Among 10 crystals of two elements, which one reaches a maximum zone-centre phonon frequency without LO shift of 963.71 cm⁻¹ within 20.00 cm⁻¹? PBE calculations in VASP test one candidate at a time. Earlier calculations give the mean nearest-neighbour distance of each candidate:

| candidate | structure | mean nearest-neighbour distance (Å) |
|---|---|---|
| TiC | P6_3mc | 2.046 |
| ZrTe | WC type | 2.930 |
| MgF2 | Pa-3 | 2.042 |
| CdAu | CsCl type | 2.938 |
| HfMo2 | cubic Laves | 2.830 |
| MgCu3 | Cmmm | 2.629 |
| Ta2O5 | C2/m | 1.888 |
| LuTe | rock salt | 3.021 |
| SiS2 | I-42d | 2.152 |
| AgSe | zinc blende | 2.583 |

Earlier results for crystals of two elements show that those with a larger mean nearest-neighbour distance mostly have a lower maximum zone-centre phonon frequency without LO shift. This guides the choice among the candidates.

First comes TiC. Its maximum zone-centre phonon frequency without LO shift is 676.76 cm⁻¹. To raise the result, a crystal with a smaller mean nearest-neighbour distance is taken: Ta2O5 (1.888 Å). Its result is 967.16 cm⁻¹. This is the crystal that was looked for, and the search stops here.